## Finding the right pressure for a chosen density in Si3N4 (P6_3/m)

We want the pressure at which Si3N4 (P6_3/m) has a density of 3.206 g/cm³, to within 0.006 g/cm³, and we find it with PBE calculations in the unnamed code. Runs are possible at 0, 3, 6 and 9 GPa, and at no other settings.

The first run, at 0 GPa, gives 3.130 g/cm³.

Physics gives a clear hint here, since pressure raises the density. As the value so far is too low, the next step is 6 GPa, which yields 3.208 g/cm³. That is within the tolerance, so the search ends here after two runs.